Searching crystals of two elements for a given maximum zone-centre phonon frequency without LO shift

Among 10 crystals of two elements, I looked for one with a maximum zone-centre phonon frequency without LO shift of 279.1 cm⁻¹, give or take 20.0 cm⁻¹. Each candidate was calculated separately with PET-MAD-S 1.6 in UPET. Here are the candidates with their known mean atomic mass:

| candidate | structure | mean atomic mass (u) |
|---|---|---|
| MoC2 | P6_222 | 39.99 |
| TaNi2 | I4/mmm | 99.45 |
| WMo3 | Pmma | 117.92 |
| RbCl | P6_3/mmc | 60.46 |
| Au3Pt | Cu3Au type | 196.50 |
| IrW7 | Pm-3 | 184.89 |
| PtRu7 | Fmm2 | 112.82 |
| TaB2 | P6/mmm | 67.52 |
| Nb2S5 | Pbam | 49.44 |
| NaAu2 | cubic Laves | 138.98 |

Looking at earlier results for crystals of two elements, those with a higher mean atomic mass tend to have a lower maximum zone-centre phonon frequency without LO shift. I used that to pick candidates.

Starting with PtRu7, the calculated maximum zone-centre phonon frequency without LO shift is 242.3 cm⁻¹. Too low means going to a lower mean atomic mass. For TaB2 (mean atomic mass 67.52 u) the result is 831.3 cm⁻¹. Since the result is above the target, I picked a crystal with a higher mean atomic mass, TaNi2 with 99.45 u, and got 267.7 cm⁻¹. It's within the tolerance, so this is the one. Total: three runs.